The aim is to find a crystal among 10 films that contain nickel whose work function is 4.787 eV, accurate to 0.020 eV. Candidates are run one at a time with PBEsol in GPAW 26.7.0. The table below lists the mean nearest-neighbour distance for each candidate, taken from earlier calculations.

<table>
<tr><th>candidate</th><th>crystal structure</th><th>film</th><th>mean nearest-neighbour distance (Å)</th></tr>
<tr><td>MnInNi2(110)</td><td>Heusler</td><td>6.3 Å</td><td>2.4992</td></tr>
<tr><td>NiCu5(010)</td><td>C2/m</td><td>11.3 Å</td><td>2.4705</td></tr>
<tr><td>Co2NiSiGe(11-20)</td><td>P3m1</td><td>5.7 Å</td><td>2.3040</td></tr>
<tr><td>Mg3Ni2O5(110)</td><td>–</td><td>7 Å, Ni at the surface</td><td>2.0202</td></tr>
<tr><td>FeNi(11-20)</td><td>WC type</td><td>7.4 Å</td><td>2.4206</td></tr>
<tr><td>AlFeCoNi(110)</td><td>P4mm</td><td>8.1 Å</td><td>2.3886</td></tr>
<tr><td>Ni2BiAs(11-20)</td><td>P-6m2</td><td>7.6 Å</td><td>2.4145</td></tr>
<tr><td>VNiSi(110)</td><td>half-Heusler</td><td>5.7 Å</td><td>2.2987</td></tr>
<tr><td>CdNiGeSn(10-10)</td><td>–</td><td>7 Å, Ge at the surface</td><td>2.4903</td></tr>
<tr><td>AlNi(11-20)</td><td>R-3m</td><td>5.4 Å</td><td>2.4077</td></tr>
</table>

In earlier work on films that contain nickel, the work function has generally been smaller where the mean nearest-neighbour distance is larger, so we pick candidates with that in mind.

Starting with MnInNi2(110), the result is 4.679 eV. The result is too low. Choosing a smaller mean nearest-neighbour distance, we take NiCu5(010), whose mean nearest-neighbour distance is 2.4705 Å, and get 4.612 eV. Against the rule of thumb, NiCu5(010) ends up further from the target. The mean nearest-neighbour distance is therefore only part of the picture, and the search continues. Since the value is too low, a crystal with a smaller mean nearest-neighbour distance comes next. That is Ni2BiAs(11-20), at 2.4145 Å, and it yields 4.590 eV. With Ni2BiAs(11-20), the result moves further from the target rather than closer, so the mean nearest-neighbour distance alone cannot guide the search. We keep going. Since the value is too low, a crystal with a smaller mean nearest-neighbour distance comes next. That is Co2NiSiGe(11-20), at 2.3040 Å, and it yields 4.921 eV. The last two results, taken on a straight line, reach the target at a mean nearest-neighbour distance of approximately 2.3487 Å. The candidate closest to this value is AlFeCoNi(110) (2.3886 Å), for which the result is 4.783 eV. This is the crystal we were looking for, so the search ends here.